Locating the share of N replaced by As at which GaN (wurtzite) reached the desired lattice parameter a

Calculations with SOGGA in VASP 6.6.1 were made to find at which share of N replaced by As the lattice parameter a of GaN (wurtzite) would come to 3.584 Å, with a tolerance of 0.040 Å. Calculations could be performed at 0, 33.3, 50, 83.3 and 100 %, and at these settings alone.

At 100 %, the first calculation yielded 3.976 Å. The first run used the extreme setting at one end of the available range, and its value was already too high. Only settings on one side of it could therefore bring the value down, and the next run used 83.3 %, which gave 3.836 Å. A linear estimate from the last two runs placed the target near 53 %. The run was made at the nearest available setting, 50 %, and gave 3.560 Å. The result was therefore close enough to the target of 3.584 Å, and no further runs were made.